Searching point defects in crystals that contain magnesium for a target maximum gap near the Fermi level

Among 8 point defects in crystals that contain magnesium, one with a maximum gap near the Fermi level of 2.52 eV (tolerance 0.08 eV) is sought. Each candidate is calculated separately, PBE in SIESTA. From earlier calculations, the change in volume per atom of each candidate is known:

| candidate | crystal structure | defect | change in volume (%) |
|---|---|---|---|
| Mg6ZnO7 | R-3m | 4.76% N | 0.757 |
| MgZnO2 | P3m1 | 4.17% N | 0.211 |
| SrMg2Bi2 | P-3m1 | 16.7% Sn | -0.661 |
| KMgF3 | cubic perovskite | 12.5% Bi | 9.376 |
| NaLaMg4Bi4 | P2/m | 25% Te | -0.789 |
| MgO | wurtzite | In-doped, cell of 36 atoms | 3.130 |
| Mg2SiSnN4 | I-4 | 25% S | 18.559 |
| MgZn3O4 | P3m1 | 8.33% In | 2.968 |

Earlier results for point defects in crystals that contain magnesium show that those with a larger change in volume per atom mostly have a larger maximum gap near the Fermi level. This guides the choice of the next candidate.

MgZnO2 with 4.17% N is calculated first and gives 1.20 eV. To bring the value up, In-doped MgO is chosen for its larger change in volume per atom (3.130 %). Result: 2.54 eV. This crystal matches the target within the tolerance, which ends the search after two runs.